# Finding the share of Ge replaced by Si at which Ge3SnO8 (P2) has a given volume per atom

The task is to find the share of Ge replaced by Si at which Ge3SnO8 (P2) has a volume per atom of 9.923 Å³. A deviation of 0.060 Å³ is allowed. Each run is a calculation with PBEsol, done in VASP. Only the following settings can be computed: 0, 33.3, 66.7 and 100 %.

At 66.7 %, the first calculation gives 9.111 Å³.

We are too low, but one run cannot show the way. The next run is at 0 %. It gives 9.898 Å³.

This value is close enough to the target of 9.923 Å³. The search stops here.